Finding the biaxial strain in the (111) plane that gives CuBr (zinc blende) a chosen density

This section searches for the biaxial strain in the (111) plane that brings the density of CuBr (zinc blende) to 5.022 g/cm³, to within 0.008 g/cm³, using PBE calculations in VASP. The choice is limited to -1, 0, +1 and +2 %, since these are the only settings at which runs can be made.

A first run is made at 0 %. It gives 5.075 g/cm³. It is known that stretching a crystal usually lowers its density. As the value obtained so far is too high, the search moves to +2 %, and the result there is 4.967 g/cm³. The last two results, joined by a straight line, reach the target at about +1.0 %. A run at +1 %, the nearest setting, gives 5.023 g/cm³. Since this falls within the tolerance, the search is complete after three runs.